The goal is a band gap of 0.397 eV, within 0.070 eV. The candidates are 9 crystals that contain germanium. We compute them one by one using BLYP in SIESTA. The structures were relaxed beforehand. That was done with PBE.

Each candidate comes with a known mean atomic mass. The table shows these values.

```json
[
  {"candidate": "GeSiC2", "structure": "P3m1", "mean atomic mass (u)": 31},
  {"candidate": "CoNiGe", "structure": "P3m1", "mean atomic mass (u)": 63},
  {"candidate": "CoWGe", "structure": "P-62m", "mean atomic mass (u)": 105},
  {"candidate": "PtWGe", "structure": "P-62m", "mean atomic mass (u)": 151},
  {"candidate": "Mg7GeN6", "structure": "Ibam", "mean atomic mass (u)": 23},
  {"candidate": "Sc2GeTe3Se", "structure": "Imm2", "mean atomic mass (u)": 89},
  {"candidate": "HfSi2GeO8", "structure": "I-4m2", "mean atomic mass (u)": 36},
  {"candidate": "Ge3N4", "structure": "P6_3/m", "mean atomic mass (u)": 39},
  {"candidate": "Ni2SiGe", "structure": "P2_1", "mean atomic mass (u)": 55}
]
```

Earlier results for crystals that contain germanium show a trend. Those with a higher mean atomic mass mostly have a smaller band gap. We use this to guide the choice.

We calculate GeSiC2 first and get 1.932 eV.

That is too high. So we want a crystal whose mean atomic mass is higher. We take CoWGe, with a mean atomic mass of 105 u. It gives 0.000 eV.

The last two results define a straight line. That line reaches the target near a mean atomic mass of 90 u. So we take Sc2GeTe3Se, at 89 u, and get 0.370 eV.

This is close enough to 0.397 eV. So this crystal is the one we wanted.